The question addressed here is which of 10 crystals of space group Fd-3m reaches an elastic constant C11 of 389 GPa, allowing a deviation of 10 GPa. Candidates were calculated singly with MACE-MPA-0 in MACE. Values of the mean nearest-neighbour distance from earlier calculations are available for all candidates and are shown in the table.

```
candidate  mean nearest-neighbour distance (Å)
KTe2O6                                  2.1323
NaTe2O6                                 2.1313
Hg2Ir2O7                                2.0480
Lu2Ge2O7                                1.9805
MgNiO2                                  2.1266
Cd2Bi2O7                                2.1814
Al3Te4                                  2.7263
In3Te4                                  2.9246
Sc2Sn2O7                                2.0977
CsAlS2                                  2.7285
```

For crystals of space group Fd-3m, earlier results indicate that the elastic constant C11 is mostly lower where the mean nearest-neighbour distance is larger. The choice of candidates follows this tendency. The search begins with NaTe2O6, which gives 138 GPa. The next candidate is Lu2Ge2O7, selected for its smaller mean nearest-neighbour distance of 1.9805 Å, since the previous value was too low. Its result is 387 GPa. The result falls within the tolerance, so this crystal is the one that was looked for, and the search ends after two runs.